## Adjusting the pressure to set the lattice parameter a of TiNb4N5 (C2/m)

The question here is which pressure brings the lattice parameter a of TiNb4N5 (C2/m) to 10.3960 Å within 0.0060 Å, and we address it with PET-OMat-S in UPET 0.3.1. Because the runs could be performed only at 0, 3, 6 and 12 GPa, the search for the wanted value is restricted to these settings.

Starting at 6 GPa, the calculation returns 10.3650 Å. The value so far was too low. Because pressure usually shortens the lattice parameters, the next run used 0 GPa, which gave 10.4265 Å.

A linear estimate from the last two runs points to about 3.0 GPa, so we run at 3 GPa, the closest available setting, and obtain 10.3949 Å. This lies within the tolerance, so the search ends here.